# Finding the biaxial strain in the (001) plane that gives TiSi3C4 (P-4m2) a target density

The aim is to find the biaxial strain in the (001) plane at which TiSi3C4 (P-4m2) has a density of 3.367 g/cm³, to within 0.008 g/cm³. Calculations use PBEsol in Quantum ESPRESSO 7.5. Only the settings -2, -1, 0, +1 and +2 % can be used.

We start at 0 %. The result is 3.411 g/cm³. The value so far is too high. Since stretching a crystal usually lowers its density, the next setting is +1 %. It gives 3.372 g/cm³. This lies within the tolerance. The search stops here, after two runs.